Locating a crystal with a given longitudinal speed of sound among crystals that contain magnesium

The search is among 13 crystals that contain magnesium. The target is a longitudinal speed of sound of 3.077 km/s, within 0.200 km/s. Calculations are made singly, with CHGNet 0.3.0 in the chgnet package.

Values of mean nearest-neighbour distance from earlier calculations are available for all candidates. They are shown here.

```
candidate   structure  mean nearest-neighbour distance (Å)
Mg2Cd3S5        I-4m2                                2.513
MgZnMo2O8          P2                                1.893
Mg2Cd3Se5       I-4m2                                2.645
Mg3Al      Cu3Au type                                3.089
Mg2Cd3Te5       I-4m2                                2.837
MgO         rock salt                                2.128
MgTiO3           Imma                                1.980
MgCd2O3          P3m1                                2.111
Mg3NiO4         Pm-3m                                2.119
MgZnTe2O8          P2                                1.944
Mg2SeS          P-4m2                                2.506
Mg3CdO4         Pm-3m                                2.222
MgCdO2         P4/mmm                                2.270
```

Among crystals that contain magnesium, a larger mean nearest-neighbour distance has mostly been found together with a lower longitudinal speed of sound. The choice of candidates is guided by this. The first candidate is Mg2Cd3S5. Its longitudinal speed of sound comes out as 4.248 km/s. The result is too high. A larger mean nearest-neighbour distance is therefore sought. Mg2Cd3Se5 is chosen (2.645 Å), and it gives 3.595 km/s. From a straight line through the last two results, about 2.750 Å is expected for the mean nearest-neighbour distance. Mg2Cd3Te5 is nearest among those left, with 2.837 Å. It gives 2.942 km/s. The crystal sought has therefore been found.